**Dependence of the density of Ga2PN (Cm) on share of Ga replaced by Al**

The share of Ga replaced by Al at which the density of Ga2PN (Cm) reaches 4.974 g/cm³, within 0.100 g/cm³, is sought by calculations with r2SCAN in VASP 6.6.1. Only the settings 0, 37.5, 62.5, 87.5 and 100 % are available for runs.

The initial calculation is performed at 87.5 % and yields 3.071 g/cm³.

The value lies below the target. To establish the direction, a further run is made at 100 %, which gives 2.800 g/cm³.

As the result moved away from the target, the next run is placed on the other side, at 37.5 %, where 4.169 g/cm³ is obtained.

A linear estimate from the last two runs places the target at about 1 %. The run is made at 0 %, the nearest available setting, and gives 4.980 g/cm³.

The target of 4.974 g/cm³ is thereby met within the tolerance. No further runs are needed.